The question here concerns ZrN (rock salt): what pressure brings its linear thermal expansion coefficient at 300 K to 5.86 ×10⁻⁶/K, give or take 0.06 ×10⁻⁶/K? Calculations with PBEsol, carried out in Quantum ESPRESSO, provide the answer. In answering it, we can draw only on calculations at 0, 2.5, 5 and 10 GPa, the settings at which runs are possible.

The first run, at 0 GPa, gives 6.22 ×10⁻⁶/K. With the first setting at the end of the range giving a value that is too high, there is only one direction left in which to look. The search therefore continues with 2.5 GPa, which yields 5.87 ×10⁻⁶/K. This lies within the tolerance of the target, so the search ends here.